The strain along [11-20] under uniaxial stress at which the density of ScTaTe2Se2 (P3m1) comes to 7.10 g/cm³, within 0.01 g/cm³, is sought. Calculations were performed with PBE+D3(BJ) in GPAW. No settings other than -2, -1, 0, +1 and +2 % were considered in the calculations.

The value obtained in the first run, at 0 %, is 7.14 g/cm³.

The next run used +2 %, which gave 7.10 g/cm³. This setting was chosen on the side indicated by physics, since stretching a crystal usually lowers its density and the preceding value was too high. The deviation from the target is within the tolerance. The search was therefore closed.